Determination of the biaxial strain in the (001) plane at which CoSi (P2_13) attains a specified minimum optical phonon frequency

At which biaxial strain in the (001) plane does the minimum optical phonon frequency of CoSi (P2_13) come to 177 cm⁻¹, to within 1 cm⁻¹? This is answered here by PET-OMAD-S calculations using UPET. No settings other than -0.5, 0, +0.5 and +1 % are available for runs.

Starting at 0 %, the calculation yields 185 cm⁻¹.

The value is above the target, and the direction of change is not yet known, so +0.5 % is tried next. It gives 181 cm⁻¹.

The last two runs, joined by a straight line, put the target at roughly +1.00 %. The run is made at +1 %, the nearest available setting, and gives 177 cm⁻¹.

The target of 177 cm⁻¹ is thus reached within the tolerance, and the search ends here.